Search of crystals that contain phosphorus for a specified value of band gap

From a set of 9 crystals that contain phosphorus, a crystal with a band gap of 0.884 eV is sought, with a tolerance of 0.050 eV. The band gap is computed for one candidate at a time using PBEsol in VASP 6.6.1.

Each candidate is listed below together with its mean atomic mass, which is already known.

```
candidate,structure,mean atomic mass (u)
Ta2Nb2AsP3,Cm,89.4
InB2AsP2,I-4m2,45.6
CaBe2P2,P-3m1,24.0
Al2Ga2InP5,I-4m2,46.3
TaCrMo2P4,Pmm2,68.6
Al2GaSbP2,I-4m2,51.2
Ca2Cu6P5,I4/mmm,47.4
Al3AsP2,I-4m2,36.3
Al4AsP3,P6_3mc,34.5
```

The selection of candidates is guided by earlier results for crystals that contain phosphorus, in which a higher mean atomic mass mostly goes with a smaller band gap.

The first calculation is carried out for Al4AsP3 and yields a band gap of 1.621 eV. As the result is too high, a candidate with a higher mean atomic mass is taken next. For Al2GaSbP2 (51.2 u), the calculation gives 0.905 eV. This crystal is therefore the one sought, and the search ends after two runs.